For SnO2 (rutile) we ask which strain along [110] under uniaxial stress gives a minimum direct gap of 1.68 eV within 0.01 eV. The answer comes from a series of r2SCAN calculations carried out in the unnamed plane-wave code. Our choice is restricted to -0.8, 0, +0.8 and +1.6 %, because these are the only settings at which a run can be done.

The first run, at 0 %, gives 1.77 eV.
The value is above the target, but one run does not show the direction. So we try -0.8 %, which gives 1.81 eV.
Drawing a straight line through the last two points, we expect the target at about +1.80 %. At +1.6 %, the nearest setting we can use, the result is 1.68 eV.
That is within the tolerance, and the search ends here.